Matching a wanted maximum zone-centre phonon frequency without LO shift across crystals that contain phosphorus

The task: find one of 13 crystals that contain phosphorus whose maximum zone-centre phonon frequency without LO shift is 348.26 cm⁻¹, within 20.00 cm⁻¹. We calculate candidates one by one with LDA in GPAW.

Earlier calculations give the bulk modulus of each candidate. The table lists them.

```
candidate  structure  bulk modulus (GPa)
TaP           I4_1md               227.8
Al4AsP3         Pmm2                86.5
AlIn2As2P         Cm                69.9
LiZrSiP       P4/nmm               113.3
GaAlP2         P-4m2                91.2
In3As2P         Imm2                64.3
B2PN            P3m1               231.5
BP          wurtzite               177.0
In4SbAs2P      P-42m                58.9
Al3AsP2         P3m1                85.1
NaCdP         P6_3mc                36.2
In4AsP3        I-42m                69.0
GaTlAsP          R3m                67.3
```

Among crystals that contain phosphorus, a higher bulk modulus mostly goes with a higher maximum zone-centre phonon frequency without LO shift, as earlier results show. This guides our next pick.

First we calculate LiZrSiP. We get 520.40 cm⁻¹. We need a lower value, so we move to a lower bulk modulus. In4SbAs2P has 58.9 GPa and gives 294.10 cm⁻¹. The last two results give a linear estimate: a bulk modulus of about 71.9 GPa. We take AlIn2As2P, at 69.9 GPa, as the nearest remaining candidate. It gives 415.94 cm⁻¹. This is too high. So we pick a crystal with a lower bulk modulus: In3As2P, with 64.3 GPa. It gives 315.27 cm⁻¹. We need a higher value, so we move to a higher bulk modulus. In4AsP3 has 69.0 GPa and gives 334.75 cm⁻¹. The answer is In4AsP3. It gives 334.75 cm⁻¹, after five runs in total.